We searched for the biaxial strain in the (100) plane that gave SiGe (Pmma) a maximum zone-centre phonon frequency without LO shift of 517.57 cm⁻¹, within 1.00 cm⁻¹. The calculations used Tersoff in LAMMPS. Runs were possible only at -3, -2, -1 and 0 %.

At 0 %, the first run gave 511.11 cm⁻¹. The first run had used the setting at one end of the range. Its result was too low. Only settings on one side were left. The next was -2 %. It gave 524.21 cm⁻¹.

A linear estimate put the target at about -1.0 %. The next run used -1 %, the nearest setting. Result: 517.62 cm⁻¹. This lay within the tolerance of the target, so we stopped.